Dependence of the Fermi velocity of CuPt (R-3m) on pressure

For CuPt (R-3m), the pressure is sought at which the Fermi velocity comes to 7.752 ×10⁵ m/s, with a tolerance of 0.020 ×10⁵ m/s. The runs are PBE calculations performed in VASP 6.6.1. All values refer to crystal structures that had been relaxed with PBEsol in an earlier step. Calculations can be carried out only at 0, 5, 10, 15 and 20 GPa.

The initial run is made at 0 GPa and yields 7.620 ×10⁵ m/s. The search began at an extreme of the available settings. The value obtained there was too low, which leaves only settings on one side. Of these, 5 GPa is taken next and gives 7.747 ×10⁵ m/s. With this result inside the tolerance, the search ends.